Looking for the biaxial strain in the (001) plane that puts the mean nearest-neighbour distance of RhIr (P4/mmm) at 2.6521 Å to within 0.0030 Å, using vdW-DF-cx calculations in SIESTA 5.4.2. The available settings are limited to -2.25, -1.5, -0.75 and 0 %, and the answer must be sought among these.

First run at 0 %: 2.6945 Å. The value so far is too high. Since stretching a crystal usually moves its atoms apart, the next run uses -1.5 %, which gives 2.6541 Å. Close enough to 2.6521 Å, so we're done.